Among 12 crystals that contain sulfur, one with a transverse speed of sound of 3.187 km/s, within 0.030 km/s, is sought. Calculations use PBE+D3(BJ) in VASP, one candidate per run. The table lists the volume per atom of every candidate, taken from earlier calculations.

```
candidate,volume per atom (Å³)
ZnHgS2 (P3m1),22.5
SnS2 (Fd-3m),23.1
In4SeS3 (P1),23.9
CdS (zinc blende),25.2
Ga4Te2SeS (Cm),26.4
Hg3SeS2 (C2),24.5
TiS2 (Fd-3m),18.4
BiPTe2S (R3m),26.0
SeS5 (P1),23.9
CdS (rock salt),20.0
HfS2 (Pa-3),20.2
Y2Te2S (R-3m),28.9
```

Earlier results for crystals that contain sulfur show that those with a larger volume per atom mostly have a lower transverse speed of sound. This guides the choice of the next candidate.

Starting with Ga4Te2SeS, the calculated transverse speed of sound is 1.853 km/s.

To raise the value, TiS2 (volume per atom 18.4 Å³, so smaller) is tried: 3.178 km/s.

This is close enough to 3.187 km/s. The crystal sought has been found after two runs.